Which of these 10 crystals of space group I4/mmm has a formation energy of −3.22 eV/atom, within 0.10 eV/atom? To answer that, the candidates were calculated one at a time with r2SCAN in VASP.

Earlier calculations give the mean nearest-neighbour distance for every candidate, listed here:

```
candidate	mean nearest-neighbour distance (Å)
Mg6HgO7	2.08
CaZn2O3	2.08
Ti4CN2	2.08
Hf2Mo	2.84
Ca2SiO4	1.95
Sr2HgH6	2.16
SrGa2Pd2	2.70
HfNi2Si2	2.37
Cs2Pb2Br5Cl	3.16
Ni4Ir5	2.60
```

The choice is guided by earlier results for crystals of space group I4/mmm: in those, a larger mean nearest-neighbour distance mostly came with a higher formation energy.

For the first run I took Sr2HgH6, and the result is −0.29 eV/atom. This is more than the target, which points toward a smaller mean nearest-neighbour distance. Ca2SiO4, with 1.95 Å, gives −3.21 eV/atom. This is close enough to the target of −3.22 eV/atom, so the search ends here, after two runs.